The strain along [0001] under uniaxial stress at which the transverse strain of GaB12C2 (R-3m) reaches -0.131 %, within 0.030 %, is sought by calculations with MACE-MPA-0 in MACE 0.3.16. Runs are restricted to -2.4, -1.2, +1.2 and +2.4 %.

At +2.4 %, a value of -0.272 % is obtained in the first run. Because a crystal that is stretched in one direction usually shrinks across it, and the value so far is too low, the search was moved to +1.2 %. A value of -0.138 % was found. This lies within the tolerance of the target, and the search is stopped here.